## Target mean nearest-neighbour distance for TiO (P-62m): a search over the share of Ti replaced by Zr

At which share of Ti replaced by Zr does the mean nearest-neighbour distance of TiO (P-62m) come to 2.203 Å, within 0.010 Å? I answered this with calculations using MACE-MPA-0 in MACE 0.3.16. Only 0, 16.7, 50, 83.3 and 100 % can be used as settings.

I started at 16.7 %, which gives 2.032 Å. This is below the target, and a single run does not show which way to go, so I made a second run at 0 %. It gives 2.005 Å. That moved the result away from the target, so the next run was on the other side, at 83.3 %. It yields 2.208 Å. This is within the tolerance of the target, so I stopped the search here. An interpolation between the runs places exactly 2.203 Å at about 81.4 %.